Among 15 crystals of space group R-3m, we look for a density of 3.11 g/cm³, within 0.50 g/cm³. The density of each candidate is calculated in turn, with PBEsol in VASP 6.6.1. Here are the candidates together with their known mean atomic mass.

| candidate | mean atomic mass (u) |
|---|---|
| CaSnCl6 | 46.44 |
| Ga2SbP3 | 59.02 |
| Hf3C2 | 111.90 |
| Li3H3N2 | 6.48 |
| Te | 127.60 |
| TaN | 97.48 |
| Ca2F | 33.05 |
| Cs | 132.91 |
| K2LiBr3 | 54.14 |
| CuPt | 129.31 |
| Ba2V3Tl5O12 | 74.61 |
| MoSi2 | 50.71 |
| NiAu | 127.83 |
| CaMgF4 | 23.40 |
| CdSe2 | 90.12 |

Among crystals of space group R-3m, a higher mean atomic mass has mostly gone with a higher density in earlier results. This tells us where to look first.

1. The first candidate is CaSnCl6, and its density comes out as 2.15 g/cm³.
2. That is too low, so we turn to a crystal with a higher mean atomic mass: K2LiBr3, with 54.14 u. It gives 2.95 g/cm³.

That is within the tolerance, so this crystal is the one we wanted.